In this search, the setting that changes is the biaxial strain in the (001) plane, and the goal is a minimum optical phonon frequency of 164.3 cm⁻¹ for Ca2ZnN2 (I4/mmm), within 0.4 cm⁻¹. All runs use PBEsol in VASP. It helps to keep in mind that the calculations cover just -0.8, 0, +0.8 and +1.6 %, and nothing beyond these settings.

At 0 %, the starting point, the result is 163.1 cm⁻¹.

That is too low, and a single run does not show which way to move, so a second run is made at −0.8 %. It gives 165.2 cm⁻¹. The target of 164.3 cm⁻¹ falls in the gap between two neighbouring settings, −0.8 % and 0 %. Both results stay outside the tolerance, so no setting qualifies. The best available is −0.8 %, giving 165.2 cm⁻¹, while a straight-line estimate between the two points to about −0.46 %.